Search over 11 crystals that contain magnesium. Target effective hole mass: 4.283 mₑ within 0.070 mₑ. Each candidate is a separate LDA calculation in VASP. The following table gives the band gap of each candidate. All values come from earlier calculations.

| candidate | structure | band gap (eV) |
|---|---|---|
| Mg6TeSe5 | R3 | 2.31 |
| MgZn2S3 | Cc | 2.49 |
| MgWPb2O6 | Fm-3m | 2.29 |
| MgZnGe2As4 | I-4 | 0.34 |
| MgS | P4_2/mnm | 3.29 |
| MgHgS2 | R3m | 0.68 |
| MgPbTeSe | P3m1 | 0.80 |
| Mg3Zn5S8 | Pm | 2.35 |
| MgZn4SeS4 | R3m | 1.63 |
| MgZn3Hg2Se6 | P31m | 0.49 |
| MgZnSn2O6 | R3 | 2.07 |

Known trend for crystals that contain magnesium: band gap and effective hole mass mostly rise together. The choice of candidates follows this.

Candidate 1 is MgWPb2O6. The calculated effective hole mass is 0.432 mₑ. That is too low. Next comes a crystal with a larger band gap: MgS, at 3.29 eV. It gives 4.324 mₑ. The target was 4.283 mₑ. This crystal meets it. No further candidates are needed.